Question: which of 10 crystals of space group R3m that contain nitrogen has a band gap of 2.372 eV, within 0.200 eV? We calculate the band gap one candidate at a time, using HSE06 in VASP. The crystal structures were relaxed beforehand with r2SCAN. Known values of mean atomic mass for the candidates:

| candidate | mean atomic mass (u) |
|---|---|
| InN | 64.4 |
| AlIn3Sb3N | 93.8 |
| Ca2AuN | 72.8 |
| In5SbP2N2 | 78.6 |
| GaN | 41.9 |
| AlN | 20.5 |
| AlBN2 | 16.5 |
| Ge2SnN4 | 45.7 |
| InAlN2 | 42.5 |
| HfGe2N4 | 54.3 |

The choice is guided by earlier results for crystals of space group R3m that contain nitrogen. They show that a higher mean atomic mass mostly comes with a smaller band gap.

1. We start with AlN. The result is 5.124 eV.
2. Since the value is too high, we look for a higher mean atomic mass. HfGe2N4 has 54.3 u. It gives 2.262 eV.

This crystal matches the target within the tolerance. The search is done.